### Searching among crystals that contain nitrogen for a chosen mean nearest-neighbour distance

Calculations with r2SCAN+D3(BJ), run in GPAW, are used here to find which of 8 crystals that contain nitrogen has a mean nearest-neighbour distance of 2.30 Å, within a tolerance of 0.02 Å, testing one candidate at a time.

The following table shows the mean atomic mass of each candidate, a property available before the search begins.

```json
[
  {"candidate": "B2PN", "structure": "Cm", "mean atomic mass (u)": 17},
  {"candidate": "Al2In2SbN3", "structure": "P3m1", "mean atomic mass (u)": 56},
  {"candidate": "CaMg2PN", "structure": "P4/mmm", "mean atomic mass (u)": 27},
  {"candidate": "LiCdN", "structure": "half-Heusler", "mean atomic mass (u)": 44},
  {"candidate": "GaN", "structure": "wurtzite", "mean atomic mass (u)": 42},
  {"candidate": "CaMg2AsN", "structure": "P4/mmm", "mean atomic mass (u)": 36},
  {"candidate": "CaMg2BiN", "structure": "P4/mmm", "mean atomic mass (u)": 62},
  {"candidate": "CaMg2SbN", "structure": "P4/mmm", "mean atomic mass (u)": 45}
]
```

Previous results for crystals that contain nitrogen point to a pattern. Those with a higher mean atomic mass tend to have a larger mean nearest-neighbour distance, and this pattern steers the search.

The first candidate is CaMg2SbN, whose mean nearest-neighbour distance comes out at 2.41 Å.

To bring the value down toward the target, we take GaN, with a lower mean atomic mass of 42 u. Its result is 1.96 Å.

A linear estimate from the two latest results suggests a mean atomic mass of roughly 44 u. Among those not yet tried, LiCdN is nearest, with 44 u. Its result is 2.29 Å.

The calculation for LiCdN gives 2.29 Å, close enough to 2.30 Å, and the search ends after three runs.